**On the biaxial strain in the (11-20) plane required for a target volume per atom in Mg2Cd2HgSe5 (P3m1)**

At which biaxial strain in the (11-20) plane the volume per atom of Mg2Cd2HgSe5 (P3m1) reaches 29.8 Å³, within 0.1 Å³, is determined below by a series of PBE calculations in VASP 6.6.1. The available runs are restricted to the settings -1.5, 0, +1.5 and +3 %.

A first calculation at −1.5 % gives 28.5 Å³. As the current value is too low and stretching a crystal usually gives it more volume, the search moves to +1.5 %. The result there is 29.3 Å³. A straight line through the last two runs reaches the target at about +3.4 %. The nearest available setting is +3 %, which gives 29.8 Å³. This lies within the tolerance, and the search is complete after three runs.